The question is at which pressure the minimum direct gap of SiS2 (I-42d) reaches 3.405 eV, within 0.040 eV. We answer it with rSCAN calculations in GPAW. Each run must use one of the settings 0, 1.5, 3 and 6 GPa. Other settings are not available.

The first run, at 0 GPa, gives 3.659 eV.

Because the opening run was made at an extreme setting and already gave a value that is too high, the search can only move in one direction. We continue with 3 GPa, which yields 3.161 eV.

Drawing a straight line through the last two results, we expect the target near 1.5 GPa. The closest setting we can use is 1.5 GPa. It gives 3.397 eV.

The result is within the tolerance, which completes the search. In total we made three runs.

The table that follows records each run in turn, in the order of execution.

\begin{tabular}{lr}
\hline
pressure (GPa) & minimum direct gap (eV) \\
\hline
0 & 3.659 \\
3 & 3.161 \\
1.5 & 3.397 \\
\hline
\end{tabular}